I ask which of 12 crystals of two elements has a heat capacity at 300 K of 24.2 J/(K·mol of atoms), within 0.2 J/(K·mol of atoms), and calculate the heat capacity at 300 K for one candidate at a time with PET-OMAD-S in UPET 0.3.1. The following table collects the volumes per atom of the candidates, taken from earlier calculations.

| candidate | structure | volume per atom (Å³) |
|---|---|---|
| Ni2B | I4/mcm | 8.5 |
| AgPt | P4/mmm | 15.7 |
| TiCu | Pnma | 13.8 |
| TaIr3 | Cu3Au type | 14.6 |
| SiO2 | I-42d | 15.2 |
| ZrPt3 | Cu3Au type | 15.9 |
| TiN | zinc blende | 11.8 |
| NbSb2 | C2/m | 22.2 |
| RuSi | P2_13 | 12.9 |
| FeS2 | Pa-3 | 12.6 |
| Al3In | Cu3Au type | 18.6 |
| SiGe7 | P-43m | 22.4 |

I choose candidates with the help of earlier results for crystals of two elements: in these, the volume per atom and the heat capacity at 300 K mostly rise together, so a larger volume per atom points to a higher heat capacity at 300 K. For ZrPt3, the first candidate, the result is 24.5 J/(K·mol of atoms). Since the result lies above the target, I choose a candidate with a smaller volume per atom. It is AgPt (15.7 Å³), and the result is 24.9 J/(K·mol of atoms). The result for AgPt moved away from the target, against the rule of thumb, so volume per atom is not all that counts. I continue the search. Since the result lies above the target, I choose a candidate with a smaller volume per atom. It is TaIr3 (14.6 Å³), and the result is 24.2 J/(K·mol of atoms). This is the crystal I was looking for.